Among 11 single layers, one with a minimum direct gap of 1.69 eV within 0.04 eV is sought. Candidates are calculated one after another using rVV10 in the unnamed code. Earlier calculations give the mean nearest-neighbour distance of each candidate, as listed in the following table.

| candidate | mean nearest-neighbour distance (Å) |
|---|---|
| SnBiSbTe4 | 3.1306 |
| BiSe2 | 2.6375 |
| BiBrO | 2.6512 |
| NbBr2O | 2.2587 |
| GaSe | 2.4940 |
| BiSb5Te6Se3 | 3.0332 |
| MoTeS | 2.5342 |
| In2Bi2Sb2Te9 | 3.0338 |
| V2MoO8 | 1.7299 |
| Ge2BrN | 2.1999 |
| SnS2 | 2.6189 |

In earlier work on single layers, crystals with a larger mean nearest-neighbour distance were mostly found to have a smaller minimum direct gap. The search uses this tendency to select candidates. For the first candidate, In2Bi2Sb2Te9, the calculation gives 0.66 eV. Since the result is too low, NbBr2O is chosen next for its smaller mean nearest-neighbour distance (2.2587 Å). Its calculation yields 1.00 eV. This is too low, so a crystal with a smaller mean nearest-neighbour distance is taken next: V2MoO8, whose mean nearest-neighbour distance is 1.7299 Å. It gives 1.69 eV. The result matches the target of 1.69 eV within the tolerance, so this is the crystal that was looked for.